Selection of a crystal from crystals of space group Amm2 by its Debye temperature

This section identifies a crystal among 11 crystals of space group Amm2 whose Debye temperature equals 612.80 K within 10.00 K. Each candidate is calculated in turn with PET-OMAD-S in UPET.

The following table collects the volume per atom of each candidate as obtained in earlier calculations.

```
candidate   volume per atom (Å³)
TaNbN2                     10.66
ZrWSi2Ge2                  15.42
Ga2In2SbP3                 24.71
Y3Mg3CuAg2                 21.94
Ti2VPd3Ge3                 14.94
RbBC7                      13.74
WMoN2                      10.00
WMoO5                      13.11
WMoSi3Ge                   13.70
HfTi3CN                    13.20
TiTaAl4                    15.64
```

The choice of candidates follows a trend seen in earlier results for crystals of space group Amm2. In these, a larger volume per atom usually comes with a lower Debye temperature.

The search begins with TiTaAl4, which yields 465.18 K. The value falls short of the target. We therefore choose TaNbN2, whose volume per atom is smaller at 10.66 Å³, and obtain 611.69 K. This crystal is therefore the one we look for, and the search ends.